Which of 12 crystals that contain mercury has a volume per atom of 18.329 Å³, within 0.800 Å³? The volume per atom is calculated with LDA in SIESTA, one candidate at a time. The mean atomic mass of every candidate is known beforehand:

```
candidate,structure,mean atomic mass (u)
GaInHgSe4,Aem2,100.15
AgHgN,P-6m2,107.49
ZnCd2Hg2S5,Imm2,85.17
Mg3HgO4,Cm,42.19
MgCd2HgTe4,I-4,120.01
ZnHg2PbTe4,R3m,148.02
Cd2HgF6,Immm,59.93
Hg2TeS,P-4m2,140.21
Cu2HgSiS4,Pmn2_1,60.50
HgS,P6_3mc,116.33
CdHgS2,P-4m2,94.28
Zr3Hg,Pm-3n,118.57
```

Previous results for crystals that contain mercury suggest a link: a higher mean atomic mass mostly comes with a larger volume per atom. The choice of candidates follows this.

For a start, Cd2HgF6 is taken. Its volume per atom is 12.816 Å³.

Too low. The search moves to a higher mean atomic mass and takes ZnCd2Hg2S5 (85.17 u). Its result is 23.275 Å³.

Since the value is too high, Cu2HgSiS4 is chosen next for its lower mean atomic mass, 60.50 u. It gives 18.387 Å³.

This is the crystal the search was aiming for.